The question is at which biaxial strain in the (001) plane the band gap of GeSiC2 (P-4m2) reaches 2.311 eV, within 0.010 eV. It is answered by G0W0@LDA calculations in ABINIT. The calculations were done on structures that had previously been relaxed with PBE. No settings other than -2.25, -1.5, -0.75 and 0 % are accessible for the runs.

At 0 %, a value of 2.371 eV is found in the first run. Too high a value was returned by the first run, made at an extreme setting. This left settings on a single side, of which −1.5 % was taken next. It gave 2.236 eV.

Linear estimation from the last two runs points to about −0.67 %, so −0.75 % is used as the nearest setting. This yields 2.305 eV. The result lies close enough to the target, and no further runs are needed. In total, three runs were made.

The runs described in this section are listed below in chronological order.

```
strain (%)  band gap (eV)
0                   2.371
−1.5                2.236
−0.75               2.305
```